The task is to find the biaxial strain in the (001) plane that brings the maximum atomic spin moment of Mn3NiN (P-4m2) to 2.199 μB, within 0.030 μB. Each run is a calculation with PBEsol in VASP 6.6.1. The choice of setting is limited. A run can be made at -2.4, -1.2, 0, +1.2 and +2.4 % only.

A first calculation at −1.2 % yields 2.348 μB. The value is above the target. The direction to move is not yet known, so we try +1.2 %. The result is 2.609 μB. The last two runs define a straight line. It meets the target at roughly −2.6 %. The closest setting available is −2.4 %, with a result of 2.189 μB. This lies within the tolerance of the target, so the search ends.